The question here is at which share of Co replaced by Zn the ionisation energy of CoBr2 (single layer) reaches 6.715 eV, within 0.020 eV, and we answer it with r2SCAN calculations in VASP 6.6.1. Only the settings 0, 25, 50, 75 and 100 % are available for runs, so the search is limited to these.

Starting from 75 %, the result is 6.971 eV.

That is above the target. To see which way the value moves, we also ran at 50 % and obtained 6.832 eV.

Fitting a straight line through the two most recent results gives about 29 %, and the nearest setting, 25 %, yields 6.772 eV.

A straight line through the last two runs reaches the target at about 1 %. The nearest available setting is 0 %, and it gives 6.722 eV.

The result is within the tolerance, which completes the search after four runs.